On the dependence of the density of CuBS2 (I-42d) on biaxial strain in the (001) plane

This section determines the biaxial strain in the (001) plane at which CuBS2 (I-42d) attains a density of 4.23 g/cm³, within 0.01 g/cm³, using PBEsol calculations carried out in VASP. Calculations are available at -2.4, -1.2, 0, +1.2 and +2.4 % and at no other settings.

A first calculation is made at 0 % and returns 4.17 g/cm³. So far the result is too low. It is known that stretching a crystal usually lowers its density, and this points the search toward -1.2 %. The value there is 4.22 g/cm³. With this result inside the tolerance, the search stops here, having taken two runs.